# Searching crystals with the cubic Laves structure for a target density

Which of 11 crystals with the cubic Laves structure has a density of 8.889 g/cm³, within 0.300 g/cm³? We calculate the density for one candidate at a time, using PBEsol in the unnamed code.

For each candidate, the mean atomic mass is known in advance. The values are listed here.

| candidate | mean atomic mass (u) |
|---|---|
| ScIr2 | 143.1 |
| KBi2 | 152.4 |
| Cu2Ag | 78.3 |
| ZrCo2 | 69.7 |
| CaIr2 | 141.5 |
| LuNi2 | 97.5 |
| ScNi2 | 54.1 |
| Co2W | 100.6 |
| LaNi2 | 85.4 |
| YNi2 | 68.8 |
| MgRu2 | 75.5 |

Earlier results for crystals with the cubic Laves structure show a trend. Those with a higher mean atomic mass mostly have a higher density. I used this to choose the next candidate.

1. The search begins with MgRu2. Its density is 8.040 g/cm³.
2. The value is too low, so the next crystal needs a higher mean atomic mass. We try LaNi2 (85.4 u) and get 8.996 g/cm³.

The value is close enough to 8.889 g/cm³. This crystal is the answer.